**MgZn2SeS2 (P3m1): finding the biaxial strain in the (0001) plane that gives a chosen density**

This section determines the biaxial strain in the (0001) plane at which MgZn2SeS2 (P3m1) attains a density of 3.747 g/cm³, with a tolerance of 0.005 g/cm³. All runs use PET-OMat-S in UPET 0.3.1. The available runs are limited to -1, -0.5, 0, +0.5 and +1 %.

We begin at −0.5 %. The result is 3.724 g/cm³. The value so far is too low. It is known that stretching a crystal usually lowers its density. The next setting is therefore −1 %, on the side this points to. It gives 3.749 g/cm³. The tolerance is satisfied. The search therefore ends. An interpolation between the runs places the exact value of 3.747 g/cm³ near −0.960 %.